Calculations with WC, run in FLEUR, are used to find the biaxial strain in its plane at which In2SeS (single layer) has a minimum direct gap of 1.41 eV to within 0.03 eV. Before the calculations, the structures were relaxed using PBE. No settings other than -2, -1, 0, +1 and +2 % are available for calculation.

First run: 1.57 eV at 0 %.

As the value is too high and the direction is not yet known, the next run is at -2 %. It yields 1.78 eV.

The last step increased the distance from the target. A run at +1 %, on the other side, gives 1.42 eV.

This is within the tolerance, so the search ends.